## A screen of crystals of four elements by formation energy

The runs below search 14 crystals of four elements for one whose formation energy is -2.8568 eV/atom, allowing 0.1000 eV/atom either way. Each run covers one candidate and uses r2SCAN in the unnamed plane-wave code.

The table below lists the volume per atom of each candidate, taken from earlier calculations.

```
candidate     structure  volume per atom (Å³)
AlIn3Sb3N          P3m1                 28.48
Cd3TeSeS           Imm2                 29.61
MgZn2CdTe4        P-4m2                 31.47
MgSiAsP      I2_12_12_1                 22.07
Ga2In2As3P          R3m                 24.94
CaCdBiF          P4/nmm                 22.77
Zn3CdSeS3          P3m1                 21.74
La2AlBiO6        P4/mmm                 14.09
Sr2HfRuO6        P4/mmm                 12.97
Ga2In4As3P3        P3m1                 25.20
Hf2VCN2            P3m1                 10.93
La2ZnPd2Sn           Pc                 23.88
B7Sb2As2P3          R3m                 14.04
SrTa2PbO6         Fm-3m                 13.22
```

Within crystals of four elements, previous results show a link between the two properties: a larger volume per atom mostly means a higher formation energy. The next candidate is chosen with this in mind. For the first candidate, La2AlBiO6, the calculation gives -2.5471 eV/atom. To bring the result down, the search picks a crystal with a smaller volume per atom: Sr2HfRuO6 (12.97 Å³). It gives -2.7910 eV/atom. This crystal fits the search, and no further candidates are needed.